This section follows a search for the biaxial strain in the (001) plane that brings the volume per atom of TiFeH2 (Cmmm) to 7.41 Å³, with a tolerance of 0.01 Å³, based on PBE runs in VASP. Runs are available at -2.4, -1.6, -0.8 and 0 % and at no other settings, which means the setting in question can only be one of these.

The first run, at 0 %, gives 7.47 Å³. It is known that stretching a crystal usually gives it more volume. With the current value too high, this pointed the search toward -0.8 %, and the run there gave 7.41 Å³. This lies within the tolerance, so the search ends here after two runs.